Among crystals that contain silver, a crystal with a given formation energy

One at a time, 12 crystals that contain silver are calculated with PBE in VASP until one shows a formation energy of -0.501 eV/atom, within 0.070 eV/atom. Already known for each candidate is the mean atomic mass, given in the following table.

| candidate | structure | mean atomic mass (u) |
|---|---|---|
| AgAuSe | Cmme | 128 |
| NbAg3Se4 | P-43m | 92 |
| Ag2SnBi | P-6m2 | 136 |
| Al2CuAg | Imm2 | 56 |
| Sr2AgAuBi2 | P-6m2 | 150 |
| InAgMo2O8 | I-4 | 45 |
| Ba2LiAgF6 | Fm-3m | 50 |
| Al3Cu4AgPt2 | Cm | 83 |
| AgSe3 | Im-3m | 86 |
| Li3Ag3AsN | P3m1 | 54 |
| Li2AgP | Cmcm | 38 |
| VAlAg4O6 | F222 | 50 |

Since earlier results for crystals that contain silver show a higher mean atomic mass mostly going with a higher formation energy, the candidates are chosen accordingly.

1. For AgAuSe, the first candidate, the result is -0.032 eV/atom.
2. Too high a result calls for a lower mean atomic mass, and NbAg3Se4, with 92 u, gives -0.450 eV/atom.

Since this is within the tolerance of the target value, this crystal is the one that was looked for, found after two runs.